Searching crystals of space group P3m1 for a target mean nearest-neighbour distance

To determine which of 15 crystals of space group P3m1 has a mean nearest-neighbour distance of 2.7726 Å (tolerance 0.0300 Å), successive optB86b-vdW calculations were performed in VASP, one candidate at a time. Below, the candidates are listed together with their previously known mean atomic mass.

```
candidate  mean atomic mass (u)
Ge2SnPb2C                115.06
InAgAuPd                 131.52
Ta2NbCN2                  82.47
WSiC2                     58.99
Ti2Cu3Ag                  65.71
Si2GeC                    35.20
Mo2Se3S                   76.81
AlRu                      64.03
AlBN2                     16.45
NbVC                      51.95
FeNiPt                   103.21
Ta2Cu3Ag                 110.07
SnSeS                     76.58
In4Te2SeS                103.19
HfSiC2                    57.65
```

For crystals of space group P3m1, previous calculations indicate that those with a higher mean atomic mass mostly also have a larger mean nearest-neighbour distance, and the next candidate was chosen on this basis. The search started with Mo2Se3S, yielding 2.4959 Å. The result lies below the target. The next candidate, In4Te2SeS, has a higher mean atomic mass (103.19 u) and gave 2.7328 Å. A linear estimate based on the two latest results puts the target near a mean atomic mass of 107.62 u. The nearest remaining candidate is Ta2Cu3Ag, with 110.07 u, which yielded 2.6856 Å. Against expectation, Ta2Cu3Ag took the value further from the target. The mean atomic mass therefore does not determine the outcome on its own, and the search proceeded. To raise the value, a candidate with a higher mean atomic mass was selected. Ge2SnPb2C, with 115.06 u, gave 2.5500 Å. The result for Ge2SnPb2C moved away from the target, contrary to the rule of thumb, which indicates that the mean atomic mass is not the only factor. The search was nevertheless continued. With the result below the target, the search moved to InAgAuPd, whose mean atomic mass is higher at 131.52 u, and obtained 2.7922 Å. This crystal thus satisfies the target of 2.7726 Å and concludes the search.